The aim of this part is to find the share of O replaced by S at which the lattice parameter a of Zn3CdO4 (Amm2) reaches 3.627 Å, to within 0.030 Å, using PBEsol calculations in the unnamed code. Only the settings 0, 25, 50, 75 and 100 % were available for the runs.

The first run, at 25 %, gives 3.464 Å.

This value is lower than the target, and to find out which way to go a second run was made at 50 %, which gives 3.618 Å.

This is close enough to the target of 3.627 Å, so the search ended after two runs.